For Zn2HgS3 (P3m1), the biaxial strain in the (0001) plane is sought at which the density equals 5.48 g/cm³ to within 0.01 g/cm³. Each run uses Stillinger-Weber in LAMMPS. Calculations are available only at -1, -0.5, 0, +0.5 and +1 %.

The first run, at +1 %, gives 5.45 g/cm³.

Given that stretching a crystal usually lowers its density and that the present value is too low, the next run uses +0.5 %. Its result is 5.48 g/cm³.

This meets the target of 5.48 g/cm³ within the tolerance, and no further runs are needed.